Screening crystals of three elements for a target maximum zone-centre phonon frequency without LO shift

Among 12 crystals of three elements, one with a maximum zone-centre phonon frequency without LO shift of 467 cm⁻¹, within 20 cm⁻¹, was sought. Candidates were calculated one after another with PET-OMat-S, using UPET.

Each candidate's mean atomic mass had been known before the search and is given here.

| candidate | mean atomic mass (u) |
|---|---|
| Ni3Sn2Sb2 (Cm) | 93.9 |
| NiIr2Si6 (I4/mmm) | 68.0 |
| Ti3C2F (P-4m2) | 31.1 |
| Li2CoCl4 (Cmmm) | 30.7 |
| BaCuSn3 (I4mm) | 111.4 |
| VMoN2 (P-3m1) | 43.7 |
| Pt4GeSe5 (R-3m) | 124.8 |
| Al4CoNi3 (P4/mmm) | 42.9 |
| Y3In2N5 (R-3m) | 56.6 |
| In4Au3Sn2 (P-3m1) | 143.1 |
| NiIrSi2 (Pmn2_1) | 76.8 |
| CrIr3Si4 (R3) | 92.6 |

The choice of candidates followed earlier results for crystals of three elements, in which a higher mean atomic mass mostly came with a lower maximum zone-centre phonon frequency without LO shift.

The first candidate was Y3In2N5, whose maximum zone-centre phonon frequency without LO shift came out as 558 cm⁻¹. A candidate with a higher mean atomic mass was needed because the result was too high. NiIrSi2, with 76.8 u, gave 456 cm⁻¹. This crystal matched the target of 467 cm⁻¹, and the search was ended after two runs.